At which biaxial strain in the (001) plane does the band gap of GeO2 (rutile) come to 1.79 eV, within 0.02 eV? Calculations with LDA in CP2K answer this. The data set covers -2, -1, 0, +1 and +2 % and no intermediate settings.

The search opens with a run at 0 %, which gives 1.98 eV. One run cannot show the direction, and this one came out too high. The next run, at −2 %, gives 2.23 eV.

Since the result moved in the wrong direction, +1 %, on the other side, is tried next and gives 1.88 eV. Following a straight line through the last two points, the target should be reached near +1.8 %. At +2 %, the closest available setting, the result is 1.79 eV. With the target of 1.79 eV met within the tolerance, the search ends.

Below is a record of each run described so far, listed in the order in which it was carried out.

| strain (%) | band gap (eV) |
|---|---|
| 0 | 1.98 |
| −2 | 2.23 |
| 1 | 1.88 |
| 2 | 1.79 |